Question: at which share of P replaced by N does the volume per atom of AlP (zinc blende) reach 17.74 Å³, within 0.50 Å³? Calculations with PET-OMAD-S in UPET 0.3.1 answer it. Runs are available only at 0, 25, 50, 75 and 100 %.

Run 1 at 0 % gives 20.47 Å³.

The first run sat at an extreme setting and came out too high. That leaves settings on one side only. 25 % is next. It gives 17.39 Å³.

This is within the tolerance. The search ends.